Target: a work function of 3.2 eV, within 0.1 eV, among 11 films that contain lithium. Candidates are calculated sequentially with PBE in Quantum ESPRESSO.

Earlier calculations give the following values of mean nearest-neighbour distance for the candidates.

```
candidate       crystal structure                     film  mean nearest-neighbour distance (Å)
Li2SnPb(110)              Heusler                    5.0 Å                                 2.95
Li2CuGe(110)                F-43m                    6.4 Å                                 2.48
LiFeAs(100)                P4/nmm                    7.6 Å                                 2.42
LiInO(110)                 P4/mmm                    4.3 Å                                 2.13
LiY3Ag(100)                     –   8 Å, Li at the surface                                 3.04
LiScBC2(110)                    –   9 Å, Li at the surface                                 1.72
Li2NiAuO4(100)              I-4m2                    8.6 Å                                 1.97
Li5Sn2(0001)                 R-3m                   13.2 Å                                 2.81
Li2GaPTe(110)                   –  10 Å, Li at the surface                                 2.54
LiAlO2(10-10)                R-3m                    8.2 Å                                 1.87
LiSn(110)                    P2/m                    8.1 Å                                 2.98
```

In earlier results for films that contain lithium, crystals whose mean nearest-neighbour distance is larger mostly have a work function that is smaller. This trend steers the search. The search starts with LiSn(110). Its work function comes out at 4.0 eV. The result lies above the target. We therefore move to a larger mean nearest-neighbour distance and try LiY3Ag(100) (3.04 Å), which gives 3.2 eV. With this result inside the tolerance, the crystal sought has been found.